## Hunting through crystals of space group P-4m2 for a target volume per atom

My aim was a crystal with a volume per atom of 12.0 Å³, within 0.7 Å³, chosen from 15 crystals of space group P-4m2. I calculated each candidate's volume per atom in turn with r2SCAN in VASP 6.6.1. Each candidate's mean atomic mass was available before the search:

| candidate | mean atomic mass (u) |
|---|---|
| LiIn3P2Te2 | 84 |
| SiGe2Pb | 95 |
| LiAgPbN2 | 70 |
| MgCd3Cu8 | 72 |
| MgGeP2 | 40 |
| Al4AsP3 | 34 |
| SiGe2C | 46 |
| In4SbAsP2 | 90 |
| GeSn2C | 81 |
| In3CuSb2S2 | 89 |
| WSnS4 | 72 |
| PtSnS4 | 74 |
| MgZnO2 | 30 |
| Ga2BiSb | 118 |
| ZrNbO4 | 41 |

Earlier results for crystals of space group P-4m2 show that those with a higher mean atomic mass mostly have a larger volume per atom, and I used this to guide my choice.

1. I started with Ga2BiSb, which gives 30.4 Å³.
2. The value is too high, so the next candidate has a lower mean atomic mass: SiGe2C, at 46 u, giving 16.4 Å³.
3. Since the value is too high, I chose MgZnO2, with a mean atomic mass of 30 u, which is lower. The result is 11.8 Å³.

So this is the crystal the search was meant to find.